## Reaching a set volume per atom in KH (rock salt) by varying the share of K replaced by Rb

Which share of K replaced by Rb puts the volume per atom of KH (rock salt) at 26.0 Å³, within 0.2 Å³? Calculations with PBEsol in Quantum ESPRESSO 7.5 settle it. Runs are only available at 0, 25, 50, 75 and 100 %.

Starting at 0 %: 21.6 Å³. The value from the first run, at the edge of the available settings, is too low. That leaves one direction only, and 50 % gives 23.9 Å³. Drawing a straight line through the last two results gives about 96 %. At 100 %, the closest setting, the result is 26.0 Å³. That is close enough, so the search stops after three runs.